This search runs through 15 crystals that contain gallium one by one. It stops at a Young's modulus of 295.44 GPa, within 9.00 GPa. All calculations use PET-MAD-S 1.6 in UPET.

Earlier calculations supply the volume per atom for each candidate. The table below gives them.

```
candidate	volume per atom (Å³)
Ga4SbAsP2 (Cm)	22.9
GaInS3 (P6_3/mmc)	21.2
AlGaSbN (Pmm2)	18.2
AlGaIn2S6 (R3)	19.8
GaAlAs2 (R3m)	22.9
YGaN2 (P4/mmm)	12.5
Al8GaInSb10 (Cm)	30.0
Ga2AsN (P-4m2)	16.5
Al5GaN6 (Amm2)	10.0
Ga2In2SbAs2P (Pm)	26.2
AlGa4N5 (R-3m)	9.1
GaCuS2 (P3m1)	18.8
GaIn4N5 (R-3m)	12.0
GaN (wurtzite)	11.4
Al2GaInSbAs3 (P2_1)	25.7
```

Earlier results cover crystals that contain gallium. In these, the Young's modulus is mostly lower where the volume per atom is larger. The search uses this as a guide.

The opening candidate, GaN, yields 274.97 GPa.

The result falls short of the target. So the search moves to a smaller volume per atom, picking Al5GaN6 (10.0 Å³). The result is 303.20 GPa.

This is the crystal sought. The search ends.